**Finding a crystal with the wanted formation energy among crystals of four elements**

Among 11 crystals of four elements, we look for a formation energy of 0.22 eV/atom, within 0.05 eV/atom. One candidate at a time, PBE calculations in VASP 6.6.1 give the formation energy. The following table gives the volume per atom of the candidates, taken from earlier calculations.

\begin{tabular}{lr}
\hline
candidate & volume per atom (Å³) \\
\hline
AlCuSnAs2 (Pmmm) & 23.68 \\
NiAg2PtSi4 (Pm) & 16.79 \\
Fe3CoNi2B6 (Amm2) & 7.94 \\
NaNi3SiGe (Imm2) & 14.33 \\
Zr2TiWSi8 (C222) & 15.20 \\
SrCaCo2O4 (I4/mmm) & 12.58 \\
MnAlInNi (P4mm) & 14.60 \\
Nd4Mn2Ga16Co (P4/mmm) & 18.97 \\
Tm7InCo4Ge12 (P4/m) & 18.44 \\
NaRu2BiO6 (R3) & 12.02 \\
Hf2Mn3CuBi3 (P6\_3/mcm) & 19.98 \\
\hline
\end{tabular}

For crystals of four elements, earlier results link a larger volume per atom to a higher formation energy in most cases, and we pick candidates accordingly.

The first candidate is Tm7InCo4Ge12, and its formation energy comes out as -0.66 eV/atom. This is too low, so we move to a crystal with a larger volume per atom: AlCuSnAs2, with 23.68 Å³. It gives 0.19 eV/atom. That makes this crystal the one we want, and we stop here.